## Crystals that contain gallium: locating a crystal with a chosen formation energy

We search 8 crystals that contain gallium for a formation energy of −0.236 eV/atom. The tolerance is 0.020 eV/atom. Candidates are calculated one after the other with PBE+D3 in SIESTA. Known values of mean nearest-neighbour distance from earlier calculations:

```
candidate         mean nearest-neighbour distance (Å)
GaSb (wurtzite)                                2.6809
AlGa5Sb6 (Cm)                                  2.6833
GaAgTe2 (I-42d)                                2.6951
AlGaInP3 (Cm)                                  2.4111
Ga4TeSeS2 (P3m1)                               2.4689
Ga5InSb3As3 (Cm)                               2.5622
GaIn4As2P3 (R3m)                               2.5568
GaS (P6_3mc)                                   2.3657
```

This trend holds for crystals that contain gallium in earlier results: a larger mean nearest-neighbour distance mostly means a higher formation energy. It guides the next choice.

The search begins with AlGa5Sb6, which gives −0.154 eV/atom. Since the value is too high, we try GaSb. Its mean nearest-neighbour distance of 2.6809 Å is smaller. The result is −0.161 eV/atom. Too high, so a crystal with a smaller mean nearest-neighbour distance is tried: Ga5InSb3As3, at 2.5622 Å, which gives −0.213 eV/atom. This is too high, so a crystal with a smaller mean nearest-neighbour distance is next: GaIn4As2P3, with 2.5568 Å. It gives −0.250 eV/atom. The tolerance is met. The search is complete after four runs.